Locating a target effective hole mass among crystals of four elements

Among 9 crystals of four elements, the search is for one with an effective hole mass of 1.043 mₑ within 0.030 mₑ, using r2SCAN+D3(BJ) calculations in GPAW, one candidate at a time.

Listed below is the band gap of every candidate, as obtained in earlier calculations.

```
candidate    structure  band gap (eV)
BiSbTe2Se       P2_1/m            0.4
MgCd2SnO4         Amm2            0.9
AlCdS2Cl          P2/m            1.8
Al2Ga6TeSe7       P3m1            0.9
Hf2SnSe4S2          Cm            0.8
AuSbP2Se6           C2            1.3
ZnCdSn2O4         Imm2            1.0
HfPtSe2S2           Pm            0.8
BaCuSF          P4/nmm            1.9
```

The choice draws on earlier results for crystals of four elements: those with a larger band gap mostly show a larger effective hole mass.

The first candidate is Hf2SnSe4S2, with an effective hole mass of 0.456 mₑ. With the result too low, AlCdS2Cl is chosen for its larger band gap of 1.8 eV. It yields 0.850 mₑ. The value lies below the target, so the search turns to a larger band gap and takes BaCuSF, at 1.9 eV. This gives 1.053 mₑ. This crystal is the one the search was looking for, found after three runs.